The question was at which share of P replaced by S the maximum gap near the Fermi level of SiGe5AsP5 (sheet) reaches 1.187 eV, within 0.009 eV. We answered it with LDA calculations in GPAW. The structures used here had been relaxed beforehand with PBE. Calculations could be set up at 0, 6.67, 10 and 20 % and at no other settings.

At 20 %, the first calculation gave 0.399 eV.
After the first run at the end of the range gave too low a value, the only settings left were on one side of it. We ran 6.67 % next. The result was 1.212 eV.
The results at 6.67 % and 20 % bracketed the target. A run at 10 %, in between, gave 1.190 eV.
That result met the target of 1.187 eV, and no further runs were made.